We want to find the shear strain between [11-20] and [0001] at which the Fermi velocity of InCuAg2 (P3m1) reaches 10.006 ×10⁵ m/s, within 0.010 ×10⁵ m/s. To answer this, we run PBEsol calculations in VASP. Only the following settings can be computed: 0, +2.25, +4.5 and +6.75 %.

The first run, at 0 %, gives 10.238 ×10⁵ m/s. Too high at the first, end-of-range setting. That leaves settings on one side only. The next, +4.5 %, gives 10.079 ×10⁵ m/s. By a linear estimate through the last two runs, the target lies near +6.6 %. The run at +6.75 %, the nearest available setting, gives 10.011 ×10⁵ m/s. With this, the target of 10.006 ×10⁵ m/s is met within the tolerance, and we stop.

All runs described above are summarised in the next table, in the order in which they were made.

```
strain (%)  mean Fermi velocity (×10⁵ m/s)
0                                   10.238
4.5                                 10.079
6.75                                10.011
```